The task is to pick from 10 crystals of space group Cm the one whose band gap is 2.5 eV, to within 0.1 eV. Each candidate in turn is calculated with r2SCAN, using GPAW.

From earlier calculations, the candidates have these formation energies:

| candidate | formation energy (eV/atom) |
|---|---|
| AlInAs2 | -0.497 |
| Si5Ge4PbC2 | 0.301 |
| Zr2Sn2SeS7 | -1.088 |
| Ge2BiSb3Te8 | 0.031 |
| MgVAsO6 | -2.110 |
| Si5C7 | 0.414 |
| ScTa2InO8 | -2.896 |
| AlB3AsPN2 | -0.204 |
| AlBN2 | -1.119 |
| Al8In2As5P5 | -0.621 |

Earlier results on crystals of space group Cm show formation energy and band gap moving in opposite directions in most cases. So a higher formation energy points to a smaller band gap.

First comes Ge2BiSb3Te8, with a result of 0.0 eV.

Since the value is too low, the next candidate has a lower formation energy. That is ScTa2InO8, with -2.896 eV/atom. Its result is 3.5 eV.

With a straight line through the last two results, we expect the target near a formation energy of -2.060 eV/atom. We take MgVAsO6 (-2.110 eV/atom) and get 2.5 eV.

That matches the target of 2.5 eV. The search ends here.